Which of 12 films that contain potassium has an ionisation energy of 6.55 eV, within 0.10 eV? The ionisation energy is calculated with r2SCAN in VASP 6.6.1, one candidate at a time. Before these calculations, the structures had been relaxed with another method, PBE.

The following table collects the band gap of the candidates from earlier calculations.

```
candidate,crystal structure,film,band gap (eV)
KAlMo2O8(10-10),P-3m1,9.7 Å,0.70
KI(110),CsCl type,6.1 Å,3.85
K2SiHF5(110),–,"12 Å, H at the surface",5.65
K3Ag2F5(001),–,"14 Å, Ag at the surface",2.15
CsKO(11-20),–,"8 Å, K at the surface",0.66
KBH4(110),F-43m,7.1 Å,5.82
K2SiBrF5(110),–,"12 Å, Br at the surface",2.28
KSbS2(001),C2/c,14.8 Å,1.64
K2HCl(11-20),R-3m,6.4 Å,3.42
KCl(110),CsCl type,16.3 Å,5.06
K2Si2Pb2O7(10-10),P-3,14.9 Å,3.49
K2SiF6(110),Fm-3m,8.8 Å,7.71
```

Within films that contain potassium, the ionisation energy has mostly been higher where the band gap is larger, according to earlier results. This rule, limited to films that contain potassium, steers the choice of candidates.

We begin with K2HCl(11-20). Its ionisation energy comes out as 4.02 eV.

The value is too low. A larger band gap should help, so KBH4(110) (5.82 eV) is next. Its result is 6.64 eV.

That is within the tolerance of the target, and this crystal is the one we wanted.